The aim is to find, among 13 crystals that contain beryllium, one with a volume per atom of 22.2 Å³ within 0.7 Å³. Candidates are calculated one at a time with PBEsol in the unnamed plane-wave code. The mean atomic mass is already known for each candidate and is listed below.

| candidate | mean atomic mass (u) |
|---|---|
| Be3Ni (Cu3Au type) | 21.4 |
| BeGeAs2 (R3m) | 57.9 |
| Be4SnSe4S (Imm2) | 50.3 |
| BeTe3 (P-42_1m) | 98.0 |
| BeCu2GeSe4 (I-4) | 65.6 |
| ZnBe2CdTe4 (Cm) | 88.3 |
| Be2InCuS4 (I-42m) | 40.6 |
| ZnBe2CdTe3Se (Cm) | 82.2 |
| ZnBeSe2 (Pmc2_1) | 58.1 |
| BeCu2GeTe2Se2 (C2) | 77.7 |
| La2BeAs2Te (P-6m2) | 94.0 |
| BeSnP2 (I-42d) | 47.4 |
| Be3Al (P-6m2) | 13.5 |

Earlier results for crystals that contain beryllium show that those with a higher mean atomic mass mostly have a larger volume per atom. This guides the choice of candidates.

Starting with Be2InCuS4, the result is 17.2 Å³. The result falls short of the target, so the search turns to a higher mean atomic mass. With ZnBeSe2, whose mean atomic mass is 58.1 u, the value is 19.5 Å³. From a straight line through the last two points, a mean atomic mass of about 78.6 u is expected to meet the target. BeCu2GeTe2Se2 comes closest at 77.7 u and gives 22.4 Å³. This matches the target of 22.2 Å³ within the tolerance, so the search is complete.